The biaxial strain in the (001) plane at which PtSn2Se3S3 (Cm) reaches a target mean nearest-neighbour distance

The aim is to find the biaxial strain in the (001) plane that gives PtSn2Se3S3 (Cm) a mean nearest-neighbour distance of 2.5453 Å, to within 0.0010 Å. We run calculations with r2SCAN+rVV10 in VASP 6.6.1 to find it. The runs are limited to 0, +0.8, +1.6 and +2.4 %.

We begin with a run at 0 %. It gives 2.5208 Å. The result was too low, so the setting had to change. From physics, stretching a crystal usually moves its atoms apart. This points to +1.6 %, which gave 2.5370 Å. A straight line through the last two runs reaches the target at about +2.42 %. The nearest setting we can use is +2.4 %. It gives 2.5454 Å. This is within the tolerance of the target, so the search ends.

Table of all runs, in the order they were carried out:

| strain (%) | mean nearest-neighbour distance (Å) |
|---|---|
| 0 | 2.5208 |
| 1.6 | 2.5370 |
| 2.4 | 2.5454 |